**Searching crystals that contain selenium for a target minimum direct gap**

Among 11 crystals that contain selenium, one with a minimum direct gap within 0.100 eV of 0.893 eV is sought. Calculations with PBE0 in VASP are run for one candidate at a time. The geometries come from an earlier relaxation with PBEsol. Below, each candidate is shown with its mean atomic mass, which is available in advance.

```json
[
  {"candidate": "Zn2TeSe (P-4m2)", "mean atomic mass (u)": 84},
  {"candidate": "Hg4TeSeS2 (P3m1)", "mean atomic mass (u)": 134},
  {"candidate": "Mg4TeSeS2 (P3m1)", "mean atomic mass (u)": 46},
  {"candidate": "Zn7Se6S (Imm2)", "mean atomic mass (u)": 69},
  {"candidate": "Cd4TeSeS2 (P3m1)", "mean atomic mass (u)": 90},
  {"candidate": "Sr4SeS3 (Pm-3m)", "mean atomic mass (u)": 66},
  {"candidate": "Mg2Cd2SeS3 (P3m1)", "mean atomic mass (u)": 56},
  {"candidate": "Zn3HgTe2SeS (P3m1)", "mean atomic mass (u)": 95},
  {"candidate": "Ge2TeSe (R-3m)", "mean atomic mass (u)": 88},
  {"candidate": "Mg4Te2SeS (Amm2)", "mean atomic mass (u)": 58},
  {"candidate": "Zn4TeSeS2 (P3m1)", "mean atomic mass (u)": 67}
]
```

Among crystals that contain selenium, a higher mean atomic mass has mostly gone with a smaller minimum direct gap in earlier results, and the search uses this as a guide.

The first candidate is Zn2TeSe, and its minimum direct gap comes out as 2.644 eV.

Too high. The search turns to Hg4TeSeS2, whose mean atomic mass of 134 u is higher, and finds 0.713 eV.

Too low. The search turns to Zn3HgTe2SeS, whose mean atomic mass of 95 u is lower, and finds 0.883 eV.

That makes it the crystal sought, and the search stops after three runs.